## Share of S replaced by Se required for a given band gap of SbSI (P2_1/m)

This section determines, by PBEsol calculations in GPAW 26.7.0, the share of S replaced by Se that brings the band gap of SbSI (P2_1/m) to 1.311 eV within 0.010 eV. Calculations are available only at the following settings: 0, 25, 50, 75 and 100 %.

Run 1: at 25 %, result 1.201 eV. This is too low. A single run does not show the direction of change, so a second run is made at 0 %, giving 1.308 eV. The result lies within the tolerance, so the search ends here.